Search among 15 crystals that contain magnesium for one with a band gap of 0.951 eV, with a tolerance of 0.100 eV. The band gap of each candidate is calculated in turn, with revPBE in GPAW 26.7.0. Before these calculations, all crystal structures had been relaxed with r2SCAN. Below, each candidate with its mean atomic mass, which is known beforehand.

<table>
<tr><th>candidate</th><th>mean atomic mass (u)</th></tr>
<tr><td>MgCdSiGeO6 (R3)</td><td>33.34</td></tr>
<tr><td>MgZnCd2Se4 (Amm2)</td><td>78.80</td></tr>
<tr><td>MgZnCd2Se4 (Imm2)</td><td>78.80</td></tr>
<tr><td>MgCO3 (R-3c)</td><td>16.86</td></tr>
<tr><td>MgCdSeS (P3m1)</td><td>61.94</td></tr>
<tr><td>MgHfCdGeO6 (R3)</td><td>48.38</td></tr>
<tr><td>Mg3WS6 (Fm-3m)</td><td>44.91</td></tr>
<tr><td>MgZn2CdS4 (Amm2)</td><td>49.46</td></tr>
<tr><td>MgCdSeS (Pmm2)</td><td>61.94</td></tr>
<tr><td>MgO (zinc blende)</td><td>20.15</td></tr>
<tr><td>Mg2ScNbO6 (P4/mmm)</td><td>28.25</td></tr>
<tr><td>Mg2ZnCd3Te6 (C222)</td><td>101.40</td></tr>
<tr><td>MgCdWGeO6 (R3)</td><td>48.92</td></tr>
<tr><td>MgCdGePbO6 (R3)</td><td>51.25</td></tr>
<tr><td>MgPbSeS (Pmm2)</td><td>85.63</td></tr>
</table>

Within crystals that contain magnesium, earlier results mostly pair a higher mean atomic mass with a smaller band gap. The selection follows this.

First candidate: MgCdSeS (Pmm2), with a band gap of 1.733 eV.

Too high. Next is MgZnCd2Se4 (Amm2), which has a higher mean atomic mass (78.80 u), giving 1.172 eV.

A linear estimate from the last two results places the target near a mean atomic mass of 85.44 u. The closest remaining candidate is MgPbSeS (85.63 u), which gives 0.903 eV.

This is the crystal we were looking for, so the search stops here.